For Zr3NbO8 (P-4m2), the pressure was sought at which the density equalled 6.429 g/cm³ to within 0.007 g/cm³. The runs used PBEsol in VASP. Calculations could be carried out only at 0, 1.5, 3 and 4.5 GPa.

The first run, at 0 GPa, gave 6.286 g/cm³. The run left the value too low. As pressure raises the density, the setting was moved to 3 GPa, and the result was 6.380 g/cm³.

The last two runs, joined by a straight line, pointed to about 4.6 GPa. At 4.5 GPa, the closest available setting, the result was 6.426 g/cm³. This value was accepted as within the tolerance, which ended the search.